At which pressure does the minimum direct gap of HgAsI2N (Amm2) come to 1.22 eV within 0.03 eV? This was determined from a series of LDA calculations performed with SIESTA. The structures employed here were taken from earlier relaxations performed with rev-vdW-DF2. Runs are available at 0, 1.5, 3 and 6 GPa and at no other settings.

At 0 GPa, the calculated value is 1.46 eV.

Since the first run was made at an extreme setting and the value obtained was too high, the remaining settings all lie on one side. Of these, 3 GPa is the next, and it gives 1.20 eV.

As this falls within the tolerance, the search stops, having taken two runs in total.